Take 13 crystals of four elements. We look for a band gap of 1.362 eV, with a tolerance of 0.100 eV. We calculate one crystal after another with PBEsol in CP2K 2026.2.

Here is the formation energy of each candidate. We know these from earlier calculations.

| candidate | structure | formation energy (eV/atom) |
|---|---|---|
| Al8In2As5P5 | Cm | -0.43 |
| TiSi2GeO8 | Imm2 | -2.51 |
| ScGa2Cu3O6 | C2/m | -1.67 |
| Cd2GeSnO6 | R3 | -1.37 |
| SrCaTi2O6 | P4mm | -3.25 |
| Cu2PBrN2 | P-6m2 | 0.62 |
| Rb4PdPtCl8 | I4/mmm | -1.44 |
| Ba2TaBiO6 | Fm-3m | -2.64 |
| CaPbPBr | Pmm2 | -0.74 |
| La2MgHfO6 | R3 | -3.38 |
| AlIn4As4N | Cm | -0.14 |
| HfIn2SiO7 | Cm | -2.40 |
| Hf2Nb2C3N | R3m | -1.11 |

We can lean on earlier results for crystals of four elements. In those, the band gap is mostly smaller where the formation energy is higher. So we pick candidates with that in mind.

First up is Hf2Nb2C3N, which gives 0.000 eV.

The value is below the target. Next comes a crystal with a lower formation energy: TiSi2GeO8, at -2.51 eV/atom. Its result is 1.651 eV.

Fit a line through the two latest results. It suggests a formation energy of roughly -2.26 eV/atom. Among the rest, HfIn2SiO7 is closest with -2.40 eV/atom. That gives 2.651 eV.

The result for HfIn2SiO7 moved away from the target. That goes against the rule of thumb. So the formation energy is not all that matters. Since the value was above the target, Rb4PdPtCl8 was tried next, with a higher formation energy of -1.44 eV/atom. The result was 1.426 eV.

This meets 1.362 eV within the tolerance. So the search has found its crystal.